Calculations with WC in SIESTA 5.4.2 are used to determine the pressure at which the density of AuBi3 (P4/mmm) equals 11.9 g/cm³, within 0.1 g/cm³. Runs can be performed at 0, 1, 2, 3 and 4 GPa, and at no other setting.

The first run, at 2 GPa, gives 11.6 g/cm³. It is known that pressure raises the density. As the value was too low, the search moved to 3 GPa, and the result was 11.7 g/cm³. A linear estimate based on the last two runs points to about 5.0 GPa, and the nearest available setting, 4 GPa, yields 11.9 g/cm³. The result agrees with the target of 11.9 g/cm³ within the tolerance, so no further runs were made.